## Searching films with (11-20) faces for a target electron affinity

We search 10 films with (11-20) faces for an electron affinity of 4.4 eV within 0.1 eV, calculating each candidate separately with PBEsol in VASP 6.6.1. Each candidate already has a band gap from earlier calculations. The table collects these values.

```json
[
  {"candidate": "AlBP2(11-20)", "crystal structure": "P3m1", "film": "13.9 Å", "band gap (eV)": 0.38},
  {"candidate": "Na5BrCl4(11-20)", "crystal structure": "R-3m", "film": "6.0 Å", "band gap (eV)": 3.81},
  {"candidate": "In5Sb3AsP(11-20)", "crystal structure": "R3m", "film": "8.9 Å", "band gap (eV)": 0.79},
  {"candidate": "MgAlGaO4(11-20)", "crystal structure": "R3m", "film": "6.3 Å", "band gap (eV)": 2.57},
  {"candidate": "Al2GaSb3(11-20)", "crystal structure": "P3m1", "film": "10.9 Å", "band gap (eV)": 0.42},
  {"candidate": "Zn4SeS3(11-20)", "crystal structure": "P3m1", "film": "3.8 Å", "band gap (eV)": 2.93},
  {"candidate": "AlB3N4(11-20)", "crystal structure": "P3m1", "film": "5.4 Å", "band gap (eV)": 2.46},
  {"candidate": "ZnGeAs2(11-20)", "crystal structure": "R3m", "film": "8.0 Å", "band gap (eV)": 0.20},
  {"candidate": "La2SO2(11-20)", "crystal structure": "P-3m1", "film": "6.0 Å", "band gap (eV)": 2.27},
  {"candidate": "NaBiSe2(11-20)", "crystal structure": "R3m", "film": "7.4 Å", "band gap (eV)": 1.47}
]
```

The search draws on a trend from earlier results: films with (11-20) faces with a larger band gap mostly have a smaller electron affinity. ZnGeAs2(11-20) comes first and gives an electron affinity of 4.7 eV. Since the value is too high, we move to a larger band gap and calculate Al2GaSb3(11-20) (0.42 eV), which yields 4.3 eV. This crystal reaches the target of 4.4 eV within the tolerance, and the search stops.